### A survey of films that contain selenium for a chosen surface energy

Our goal is a surface energy of 0.858 J/m², within 0.010 J/m², and the candidates are 11 films that contain selenium. Each is calculated separately with Stillinger-Weber using LAMMPS.

Each candidate's mean nearest-neighbour distance is available from earlier calculations, and the table that follows sets these values side by side.

| candidate | crystal structure | film | mean nearest-neighbour distance (Å) |
|---|---|---|---|
| ZnSe(11-20) | wurtzite | 8.1 Å | 2.4549 |
| Zn2Cd2Te3Se(11-20) | R3m | 11.1 Å | 2.6363 |
| HgSe(11-20) | wurtzite | 10.9 Å | 2.6343 |
| Zn3CdHg2Se6(010) | Cm | 12.7 Å | 2.4972 |
| Cd2HgSeS2(11-20) | P3m1 | 8.5 Å | 2.5427 |
| Zn3SeS2(010) | Imm2 | 17.3 Å | 2.3738 |
| Zn5Te4Se(100) | Imm2 | 8.5 Å | 2.5699 |
| Cd3Se2S(010) | Imm2 | 19.1 Å | 2.5616 |
| Cd5TeSe2S2(100) | Imm2 | 8.6 Å | 2.5840 |
| Zn6Te5Se(100) | C2 | 6.4 Å | 2.5698 |
| Zn6Se5S(010) | Cm | 18.1 Å | 2.4140 |

Earlier results for films that contain selenium show that those with a larger mean nearest-neighbour distance mostly have a lower surface energy. This trend guides the choice of which candidate to try next.

Our first calculation is for Zn3CdHg2Se6(010), and it returns a surface energy of 0.690 J/m². Since the value lies below the target, we turn to a crystal with a smaller mean nearest-neighbour distance, namely Zn6Se5S(010) with 2.4140 Å, and obtain 0.962 J/m². From the last two points, a straight line reaches the target at a mean nearest-neighbour distance of about 2.4458 Å. We therefore calculate ZnSe(11-20), whose mean nearest-neighbour distance of 2.4549 Å is closest, and obtain 0.950 J/m². At this point the search comes to an end without finding the crystal it was after. Both the guiding rule and the earlier results indicate a mean nearest-neighbour distance between 2.4549 Å and 2.4972 Å, but among the candidates not yet tried there is none whose mean nearest-neighbour distance lies between these bounds. The closest of the computed values was that of ZnSe(11-20), namely 0.950 J/m².